For BC2N (P222_1), we want to find the biaxial strain in the (010) plane at which the mean nearest-neighbour distance comes to 1.5393 Å, within 0.0010 Å. We answer this with calculations using PBEsol in the unnamed code. It helps to know from the start that runs are possible only at -2.4, -1.6, -0.8 and 0 % and at no setting in between.

Our first calculation is at 0 %, and the result is 1.5461 Å. Let us use what we know from physics. The current value is too high, and stretching a crystal usually moves its atoms apart. That points us toward −0.8 %, and the calculation gives 1.5390 Å. That result lies within the tolerance, and we can stop here. The search took two runs.